The strain along [0001] under uniaxial stress at which Sr3V2O8 (R-3m) has a mean nearest-neighbour distance of 1.8728 Å (tolerance 0.0009 Å) is determined from a series of PBEsol calculations with the unnamed plane-wave code. Calculations are available only at -1.2, 0, +1.2 and +2.4 %.

The first run, at 0 %, gives 1.8784 Å. It is known that stretching a crystal usually moves its atoms apart. As the value so far is too high, the search continued with −1.2 %. The result was 1.8725 Å.

The deviation from the target 1.8728 Å is within the tolerance, so the search stops here. Exactly 1.8728 Å corresponds, by interpolation between the runs, to about −1.14 %.